**Selecting from films that contain tin by surface energy**

The task: find one of 15 films that contain tin whose surface energy is 1.60 J/m², within 0.04 J/m². We calculate candidates one by one with r2SCAN+rVV10 in the unnamed code.

Earlier work gives us the mean nearest-neighbour distance for all candidates. The table collects them.

```
candidate          crystal structure    film  mean nearest-neighbour distance (Å)
Sn3PbO8(010)                    Cmmm  10.4 Å                                2.034
AuPdSn8(010)                    C222   5.8 Å                                2.757
CaSnO3(11-20)                    R-3   5.5 Å                                2.052
Ba4CdHgSn2(10-10)               R-3m   3.5 Å                                3.358
CoSn2(101)                    I4/mcm  10.2 Å                                2.602
BeCdSn2P4(100)                   I-4  14.2 Å                                2.313
La2Ni2Sn(100)                 P4/mbm  11.2 Å                                2.666
NiSn(010)                       Pnma   9.5 Å                                2.511
HfSnO4(010)                     Cmmm   6.9 Å                                1.990
Ca2SnO4(100)                    Pbam   5.7 Å                                2.103
SnPb2Se3(11-20)                P-3m1   4.3 Å                                2.780
SnPb2Te2Se(10-10)              P-3m1  11.8 Å                                2.986
SnPbSeS(11-20)                   R3m   6.4 Å                                2.630
NiIrSn4(101)                  P4/mmm   7.2 Å                                2.671
ZnSnAsP(010)                      Cc   8.1 Å                                2.408
```

Earlier results for films that contain tin show that those with a larger mean nearest-neighbour distance mostly have a lower surface energy. We use this to guide the choice.

Ba4CdHgSn2(10-10) goes first. It gives 0.61 J/m². This is too low. So we pick a crystal with a smaller mean nearest-neighbour distance: NiSn(010), with 2.511 Å. It gives 1.60 J/m². So this crystal is the one we want. The search ends.